### A search over share of S replaced by Se for a chosen lattice parameter c of ZnS (wurtzite)

To find the share of S replaced by Se at which ZnS (wurtzite) had a lattice parameter c of 6.203 Å, within 0.020 Å, a series of PBEsol calculations was run in the unnamed plane-wave code. Runs could be performed only at 0, 16.7, 50, 83.3 and 100 %.

At 16.7 %, the first run gave 6.260 Å.

The value lay above the target, but one run did not indicate the direction of change. A second run at 50 % gave 6.367 Å.

Since the last step had led away from the target, the search turned to the other side, to 0 %, which gave 6.207 Å.

The search was therefore finished, having reached 6.203 Å within the tolerance.